I searched for the pressure that gives MnGaNiPt (F-43m) a mean nearest-neighbour distance of 2.556 Å, accepting a deviation of 0.003 Å. All runs used PET-OMat-S with UPET. It should be said that the calculations are restricted to 0, 4, 8 and 12 GPa.

At 0 GPa, the calculation gives 2.612 Å. Because pressure usually brings the atoms closer together, and the current value is too high, the appropriate next step is 4 GPa. The run there gives 2.591 Å. Drawing a straight line through the two most recent points puts the target near 10.7 GPa, so the next run is at 12 GPa, the closest setting available, and it yields 2.555 Å. This meets the target within the tolerance. The search is complete after three runs.